# Finding a wanted ionisation energy among films with (11-20) faces

My question here is which of 12 films with (11-20) faces reaches an ionisation energy of 5.85 eV, with a tolerance of 0.05 eV. I answered it by calculating candidates one after another with r2SCAN in the unnamed plane-wave code.

Earlier calculations provide the band gap of every candidate, and I collect them here.

```json
[
  {"candidate": "ScAlMgO4(11-20)", "crystal structure": "R3m", "film": "4.9 Å", "band gap (eV)": 3.98},
  {"candidate": "MgBe2As2(11-20)", "crystal structure": "P-3m1", "film": "3.8 Å", "band gap (eV)": 2.24},
  {"candidate": "CoAgO2(11-20)", "crystal structure": "R-3m", "film": "7.1 Å", "band gap (eV)": 0.28},
  {"candidate": "ScInCdO4(11-20)", "crystal structure": "R3m", "film": "8.5 Å", "band gap (eV)": 2.00},
  {"candidate": "Ga4BSb2As3(11-20)", "crystal structure": "R3m", "film": "8.0 Å", "band gap (eV)": 0.75},
  {"candidate": "K4ZnP2(11-20)", "crystal structure": "R-3m", "film": "11.2 Å", "band gap (eV)": 0.90},
  {"candidate": "Mg2ZnCdO4(11-20)", "crystal structure": "P3m1", "film": "6.6 Å", "band gap (eV)": 2.19},
  {"candidate": "Ga2SbAs(11-20)", "crystal structure": "–", "film": "8 Å, As at the surface", "band gap (eV)": 1.04},
  {"candidate": "CaRu2O6(11-20)", "crystal structure": "P-31m", "film": "10.4 Å", "band gap (eV)": 0.27},
  {"candidate": "Ga2InAs2P(11-20)", "crystal structure": "P3m1", "film": "4.1 Å", "band gap (eV)": 2.00},
  {"candidate": "CsIBr2(11-20)", "crystal structure": "R-3m", "film": "16.1 Å", "band gap (eV)": 2.08},
  {"candidate": "Si3Ge(11-20)", "crystal structure": "R3m", "film": "15.5 Å, H-capped", "band gap (eV)": 1.04}
]
```

Among films with (11-20) faces, a larger band gap has mostly gone together with a higher ionisation energy in earlier results, and I let this guide my choice.

The search starts with Ga2SbAs(11-20). Its ionisation energy is 4.94 eV. As the value is too low, I went on to Mg2ZnCdO4(11-20), whose band gap of 2.19 eV is larger. The calculation gives 5.86 eV. I stop here, since this crystal meets the target of 5.85 eV.